**Selection of a crystal from crystals that contain silver by its Debye temperature**

The search is for a crystal among 12 crystals that contain silver whose Debye temperature is 250 K within 10 K. Calculations with PET-MAD-S 1.6 in UPET are done for one candidate at a time. The following table lists the previously calculated volume per atom of each candidate.

```json
[
  {"candidate": "MgAgF3 (cubic perovskite)", "volume per atom (Å³)": 11.9},
  {"candidate": "CuAg2AsSe4 (Ama2)", "volume per atom (Å³)": 23.8},
  {"candidate": "Mg2AlAgS4 (Aem2)", "volume per atom (Å³)": 22.0},
  {"candidate": "CuAgHgGeS4 (I-4)", "volume per atom (Å³)": 21.5},
  {"candidate": "TiAg3 (Imm2)", "volume per atom (Å³)": 17.0},
  {"candidate": "SrAgHSe (P4/nmm)", "volume per atom (Å³)": 20.0},
  {"candidate": "AlAgTe2O8 (P2/c)", "volume per atom (Å³)": 11.7},
  {"candidate": "Cu2AgAu (I4/mmm)", "volume per atom (Å³)": 14.5},
  {"candidate": "Cu4AgSn (F-43m)", "volume per atom (Å³)": 14.2},
  {"candidate": "Al2CuAg (Imm2)", "volume per atom (Å³)": 15.0},
  {"candidate": "InAgAu (half-Heusler)", "volume per atom (Å³)": 22.3},
  {"candidate": "GaAg9Sn2 (P-3m1)", "volume per atom (Å³)": 18.4}
]
```

Previous results on crystals that contain silver were used as a guide. For these, a larger volume per atom has mostly been accompanied by a lower Debye temperature.

A first calculation for CuAgHgGeS4 yields 229 K. To bring the result up, SrAgHSe was tried, having a smaller volume per atom of 20.0 Å³. It gives 254 K. With the target of 250 K matched within tolerance, the search ends at this crystal after two runs.